The aim is to determine the pressure at which the band gap of CdSe (wurtzite) reaches 1.03 eV to within 0.02 eV. The question is addressed through calculations with PBEsol+D3 in SIESTA 5.4.2. Runs were possible at 0, 2, 4, 6 and 8 GPa only, and the discussion below is confined to these settings.

Beginning at 2 GPa, the first run returns 0.88 eV. This value is below the target, and a single run does not reveal in which direction the setting should change. A second calculation is therefore made at 0 GPa, giving 0.79 eV.

Linear estimation from the two latest runs suggests a setting of about 5.3 GPa. The nearest available choice, 6 GPa, is calculated next and yields 1.03 eV. This is sufficiently close to the target value of 1.03 eV, and the search ends here.